## The lattice parameter a of YCu (CsCl type) as a function of share of Cu replaced by In

The aim is to find the share of Cu replaced by In at which the lattice parameter a of YCu (CsCl type) reaches 3.66 Å, within 0.01 Å. This is determined by a series of PBEsol calculations in VASP 6.6.1. Within this study, a crystal can be evaluated at 0, 25, 50, 75 and 100 % only.

The first run, at 100 %, gives 3.70 Å. The first run used the extreme setting, and the value it gave is too high. Only settings on one side of the range remain, so 75 % is tried next. It gives 3.66 Å. With this result inside the tolerance, the search is complete after two runs.